I searched for the biaxial strain in the (11-20) plane that gives K3Li3AsP (R3m) a volume per atom of 26.277 Å³, accepting a deviation of 0.050 Å³. All runs used PET-OMat-S+D3(BJ) with UPET. It should be said that the calculations are restricted to -1.5, -0.75, 0, +0.75 and +1.5 %.

At 0 %, the calculation gives 26.009 Å³. Because stretching a crystal usually gives it more volume, and the current value is too low, the appropriate next step is +1.5 %. The run there gives 26.540 Å³.

Drawing a straight line through the two most recent points puts the target near +0.76 %, so the next run is at +0.75 %, the closest setting available, and it yields 26.273 Å³. This lies within the tolerance, so the search ends here.

The full set of runs, in the order in which they were carried out, is given below.

```
strain (%)  volume per atom (Å³)
0                         26.009
1.5                       26.540
0.75                      26.273
```